### Tuning the volume per atom of Al3In2As5 (R3m) by biaxial strain in the (0001) plane

Target: a volume per atom of 23.43 Å³ for Al3In2As5 (R3m), within 0.08 Å³. Setting varied: biaxial strain in the (0001) plane. Method: PET-OMat-S+D3(BJ) in UPET 0.3.1. The data set covers -4.5, -3, -1.5 and 0 % and no other settings.

The search begins at 0 %, with a result of 24.95 Å³. The current value is too high. The next setting is -3 %, because stretching a crystal usually gives it more volume. The result is 23.90 Å³. A linear estimate from the last two runs gives about -4.3 %. We run at the nearest setting, -4.5 %, and get 23.39 Å³. That is within the tolerance. In total the search took three runs.